Calculations with GLLB-SC in GPAW are used to find the biaxial strain in the (0001) plane at which W3MoTe2Se6 (P3m1) has a minimum direct gap of 1.19 eV, within 0.02 eV. Before these calculations, the structures were relaxed with PBE+D3(BJ). Runs are possible only at the following settings: -1.5, -0.75, 0, +0.75 and +1.5 %.

A value of 1.39 eV results from the initial run at 0 %. This is too high, and one run does not show which way to go, so a second run is made at +1.5 %. It gives 1.18 eV. The tolerance is met, and the search is concluded after two runs.